The aim is to find the biaxial strain in the (0001) plane at which Sc2AlGaO6 (R3) has a minimum direct gap of 4.102 eV, to within 0.040 eV. Calculations were carried out with LDA in CP2K 2026.2. All calculations start from structures relaxed with PBE. Calculations are available only at 0, +1.2, +2.4 and +3.6 %.

The first run, at +2.4 %, gives 3.820 eV. The value is too low. To establish which way to move, a further run is made at +3.6 %, with the result 3.553 eV. From a linear estimate based on the last two runs, about +1.1 % is expected to give the target. The calculation is therefore run at +1.2 % and returns 4.088 eV. As this lies within the tolerance around the target value, 4.102 eV, the search stops here after three runs.